To find which of 14 crystals of space group I4mm that contain nickel has a density of states near the Fermi level of 0.70 states/eV per atom within 0.02 states/eV per atom, calculations with PBE in CP2K were carried out candidate by candidate.

For all candidates, the mean atomic mass is known in advance, as listed below.

```
candidate    mean atomic mass (u)
NiRuSi3                        49
CoNiIrSi6                      53
NiCu3Ru                        70
In2Ni3Pd                       85
In2Ni3Ag                       86
Nb3ZnNi                        81
LaNi2GeSn                      90
LaNi2SiSn                      81
CoNiPtSi6                      53
CoNiMoSi6                      42
Ni3IrSi2Ge2                    71
NiPdRuSi6                      48
VCoNiSi6                       37
LaNi2SnPb                     116
```

Among crystals of space group I4mm that contain nickel, a higher mean atomic mass has been found in earlier results to go mostly with a higher density of states near the Fermi level, and the choice of candidates was guided accordingly. First, NiRuSi3 was calculated, yielding a density of states near the Fermi level of 0.63 states/eV per atom. As the value fell short of the target, CoNiIrSi6, whose mean atomic mass is higher at 53 u, was calculated next and gave 0.29 states/eV per atom. For CoNiIrSi6, the value departed from the target, showing that the mean atomic mass is not all that matters. The search went on. As the value fell short of the target, LaNi2GeSn, whose mean atomic mass is higher at 90 u, was calculated next and gave 0.78 states/eV per atom. By a linear estimate from the two latest results, the target corresponds to a mean atomic mass of about 84 u. The closest remaining candidate, In2Ni3Pd at 85 u, yielded 0.56 states/eV per atom. The two most recent results, joined by a straight line, point to a mean atomic mass of roughly 88 u. In2Ni3Ag, with 86 u, is the nearest remaining candidate, and its calculation gave 0.69 states/eV per atom. This crystal is thus the one that was looked for, and no further candidates were calculated.